This entry tracks a search for the biaxial strain in the (0001) plane that brings the volume per atom of Al3Ga2InN6 (P3m1) to 11.432 Å³, within 0.020 Å³, using PBEsol calculations in VASP 6.6.1. Bear in mind that we can only look at -2.25, -1.5, -0.75 and 0 %, since those are the settings for which runs can be done here.

A first calculation at 0 % yields 11.556 Å³. The value so far is too high. Since stretching a crystal usually gives it more volume, the next setting to try is −1.5 %, which gives 11.303 Å³.

A straight line through the last two runs reaches the target at about −0.74 %. The nearest available setting is −0.75 %, which gives 11.430 Å³. This is within the tolerance of the target, so the search stops here after three runs.

All runs mentioned so far are collected in the following table, in the order they were carried out.

```
strain (%)  volume per atom (Å³)
0                         11.556
−1.5                      11.303
−0.75                     11.430
```